What biaxial strain in the (0001) plane brings the density of Mg4TeSeS2 (P3m1) to 2.98 g/cm³? We accept anything within 0.01 g/cm³ and find it with PBE calculations in Quantum ESPRESSO 7.5. The settings we can run are -4.5, -3, -1.5 and 0 %, and those are the only ones available to us.

The first run is at −1.5 %, and it gives 2.92 g/cm³.

Here the physics tells us where to go: stretching a crystal usually lowers its density. Our value is too low, so we step to −4.5 % and get 3.04 g/cm³.

The linear estimate from the last two runs is about −3.0 %. We take −3 %, the nearest setting we have, which gives 2.98 g/cm³.

That is within the tolerance, and the search stops after three runs.